We set out to find which pressure gives Li2TiGeO5 (P4/nmm) a band gap of 3.69 eV, within 0.01 eV, by calculating with PBEsol in PySCF. The choice is limited, as the calculations can be carried out only at 0, 5, 10 and 15 GPa.

The first run, at 0 GPa, gives 3.56 eV.

The search began at an extreme setting, and the result came out too low. That leaves settings on one side only. Trying 5 GPa next gives 3.63 eV.

The linear estimate from the two latest runs is about 9.3 GPa. Running at 10 GPa, the nearest possible setting, gives 3.69 eV.

Close enough to the target of 3.69 eV, that result ends the search.

The table that follows brings together every run mentioned so far, in the order in which it was made.

| pressure (GPa) | band gap (eV) |
|---|---|
| 0 | 3.56 |
| 5 | 3.63 |
| 10 | 3.69 |